**Finding the strain along [100] under uniaxial stress that gives Si5Pb3 (Pmm2) a chosen volume per atom**

The aim is a volume per atom of 26.856 Å³ for Si5Pb3 (Pmm2), within 0.010 Å³, and the setting to vary is the strain along [100] under uniaxial stress. Each run is an r2SCAN calculation in the unnamed plane-wave code. For this question I work with the settings -1, -0.5, 0, +0.5 and +1 % only, because those are the ones at which a run can be done.

At +0.5 % I obtain 26.907 Å³. So far the result is too high, and I know that stretching a crystal usually gives it more volume. That points me to −0.5 %. It gives 26.808 Å³. Drawing a straight line through the last two results, I expect the target near −0.02 %. I take the closest available setting, 0 %, and get 26.853 Å³. That is within the tolerance, so I stop here.